### Thickness of a film with (11-20) faces as a means to set the work function of Ti (P6/mmm)

The target is a work function of 4.390 eV ± 0.007 eV for Ti (P6/mmm). The required thickness of a film with (11-20) faces is found from PBE runs in VASP. Before these calculations, each structure was relaxed with PBEsol. The accessible settings are restricted to 4.5, 6.8, 9 and 11.3 Å.

The run at 6.8 Å returns 4.378 eV. Since the result is too low and a single run fixes no direction, 11.3 Å is tried next and gives 4.425 eV.

The target lies between the results at 6.8 Å and 11.3 Å, so 9 Å is tried next. It gives 4.395 eV. This satisfies the tolerance, and the search is complete after three runs.